Calculations with MACE-MPA-0 in MACE 0.3.16 were used to find the strain along [001] under uniaxial stress at which IrRuSi2 (P4/mmm) attains a volume per atom of 12.84 Å³, within 0.01 Å³. The settings available for the runs are limited to -1.5, 0, +1.5 and +3 %.

The first run, at 0 %, gave 12.89 Å³.

Because stretching a crystal usually gives it more volume, a value that is too high indicates on which side the next setting should lie. Accordingly, -1.5 % was tried, with a result of 12.84 Å³. This result is within the tolerance, so the search was concluded.